The aim is to find the biaxial strain in the (001) plane at which MgH2 (Pbcn) has a volume per atom of 10.12 Å³, to within 0.03 Å³. The runs use vdW-DF-cx in SIESTA 5.4.2. The choice is limited to -2, -1, 0, +1 and +2 %. Settings in between can't be run.

The search begins at 0 %, with a result of 10.17 Å³. The value so far is too high. Since stretching a crystal usually gives it more volume, the next setting to try is -2 %. It gives 9.87 Å³. The target lies between the results at -2 % and 0 %, so the next run is at -1 %. It gives 10.02 Å³. Between -1 % and 0 % there are no other settings, and the target of 10.12 Å³ lies between their results. Neither result is within the tolerance, so no setting fits. The best we have is 0 %, giving 10.17 Å³. A linear estimate places the target near -0.3 %.